**Setting the volume per atom of Fe3C2 (I4/mmm) by adjusting the biaxial strain in the (001) plane**

The volume per atom of Fe3C2 (I4/mmm) depends on the biaxial strain in the (001) plane, and the task is to find the setting at which it equals 9.15 Å³ within 0.01 Å³. All calculations use MACE-MPA-0 in MACE. Runs can be carried out only at 0, +0.5, +1 and +1.5 %, so the answer has to be found among these settings.

As a starting point, a run at +1.5 % yields 9.20 Å³.

So far the value is too high. Since stretching a crystal usually gives it more volume, the next setting should lie on the side that corrects this, and +0.5 % was chosen. It gave 9.10 Å³.

By a linear estimate from the two most recent runs, the target lies at about +1.00 %. The calculation at the nearest available setting, +1 %, gives 9.15 Å³.

This is close enough to the target to end the search, which took three runs in total.

All runs described in this section appear in the following table, listed in the sequence in which they were made.

```
strain (%)  volume per atom (Å³)
1.5                         9.20
0.5                         9.10
1                           9.15
```